## Which strain along [110] under uniaxial stress gives SnO2 (rutile) the wanted volume per atom

I want the strain along [110] under uniaxial stress at which SnO2 (rutile) has a volume per atom of 12.032 Å³, to within 0.009 Å³. To find it, I run rigid-ion Morse calculations in LAMMPS. The settings available to me are -0.8, 0, +0.8 and +1.6 %, and nothing in between.

My first calculation is at 0 %, and the result is 11.967 Å³. With the value too low, I use the fact that stretching a crystal usually gives it more volume and pick +0.8 % next. This gives 12.030 Å³. I am now within the tolerance of the target and stop after two runs.